We want to find the strain along [001] under uniaxial stress that brings the density of TiNb5W2C4 (Pm) to 9.708 g/cm³, within 0.005 g/cm³. The density is calculated with PBEsol, using Quantum ESPRESSO. Calculations can be run only at the following settings: -0.8, 0, +0.8 and +1.6 %.

The first run, at 0 %, gives 9.743 g/cm³. So far the result is too high. It is known that stretching a crystal usually lowers its density, and this points to +1.6 % as the next setting. That run gives 9.672 g/cm³. A linear estimate from the last two runs puts the target at about +0.79 %. We run the nearest available setting, +0.8 %, and get 9.709 g/cm³. That result is close enough to 9.708 g/cm³, and the search stops.

A complete record of the runs, kept in the order in which they were made, is given below.

| strain (%) | density (g/cm³) |
|---|---|
| 0 | 9.743 |
| 1.6 | 9.672 |
| 0.8 | 9.709 |